Question: which of these 8 crystals of space group Pm-3n that contain gold reaches a lattice parameter a of 5.9422 Å, within 0.0200 Å? I answer it by calculating candidates one by one with r2SCAN+SOC in the unnamed code.

The mean atomic mass of each candidate is already known and listed below.

```json
[
  {"candidate": "Ta3Au", "mean atomic mass (u)": 184.95},
  {"candidate": "Tl3Au", "mean atomic mass (u)": 202.53},
  {"candidate": "Zr3Au", "mean atomic mass (u)": 117.66},
  {"candidate": "Ga3Au", "mean atomic mass (u)": 101.53},
  {"candidate": "V3Au", "mean atomic mass (u)": 87.45},
  {"candidate": "In3Au", "mean atomic mass (u)": 135.36},
  {"candidate": "Nb3Au", "mean atomic mass (u)": 118.92},
  {"candidate": "AuHg3", "mean atomic mass (u)": 199.69}
]
```

Among crystals of space group Pm-3n that contain gold, a higher mean atomic mass has mostly gone with a larger lattice parameter a in earlier results, and this guides my choice.

My first choice is Zr3Au, which gives 5.5029 Å. Since that falls short, I pick Ta3Au, with the higher mean atomic mass of 184.95 u. Its result is 5.2037 Å. With Ta3Au I went further from the target, contrary to the rule of thumb. The mean atomic mass alone does not decide the matter, and I go on. To bring the value up I need a higher mean atomic mass, so I calculate Tl3Au (202.53 u) and find 5.9547 Å. This crystal is the answer, and I need no further candidates.